Finding a crystal with a wanted effective hole mass among crystals of space group Amm2

I searched 11 crystals of space group Amm2 for an effective hole mass of 0.299 mₑ, allowing 0.040 mₑ. The calculations were made with PBE in VASP, one candidate after another.

For each candidate, the minimum direct gap has been calculated previously and is given in the following table.

\begin{tabular}{lr}
\hline
candidate & minimum direct gap (eV) \\
\hline
Na4Au2SbAs & 0.35 \\
Mg2ZnGeO4 & 2.04 \\
NbInGe2O6 & 2.80 \\
AlGaIn6Se8 & 0.56 \\
ScNbGe2O6 & 2.95 \\
MgCd3S4 & 1.46 \\
Si7Ge & 0.66 \\
AlGaIn6S8 & 1.14 \\
KInH2O2 & 1.37 \\
VGe2SbO6 & 1.67 \\
BaCaTi2O6 & 2.62 \\
\hline
\end{tabular}

To choose the next candidate, I relied on earlier results for crystals of space group Amm2: those with a larger minimum direct gap mostly show a larger effective hole mass.

For BaCaTi2O6, the first candidate, the result was 1.349 mₑ. As the value was too high, I moved to KInH2O2, whose minimum direct gap of 1.37 eV is smaller. It gave 0.401 mₑ. From a linear estimate through the last two results, a minimum direct gap of about 1.24 eV would be needed. The nearest candidate left was AlGaIn6S8, at 1.14 eV, giving 0.651 mₑ. This went against the rule of thumb: with AlGaIn6S8, the value moved further from the target. Evidently the minimum direct gap is not the only factor, and I continued. To bring the value down, the next crystal needed a smaller minimum direct gap. I took AlGaIn6Se8, with 0.56 eV, and the result was 0.476 mₑ. This value is too high. A smaller minimum direct gap was called for, so I chose Na4Au2SbAs, at 0.35 eV, which gave 0.303 mₑ. This is the crystal I was looking for, so the search ends here.